Which pressure brings the density of InCuAg (P-6m2) to 9.5 g/cm³, give or take 0.1 g/cm³? The calculations below, done with PBEsol in VASP, settle it. The available runs are at 0, 3, 6 and 9 GPa, and computing at any other setting was not possible.

First try: 6 GPa, which gives 10.0 g/cm³. The value so far is too high. Since pressure raises the density, the next setting to try is 0 GPa, which gave 9.5 g/cm³. That matches 9.5 g/cm³ within tolerance, so the search is done.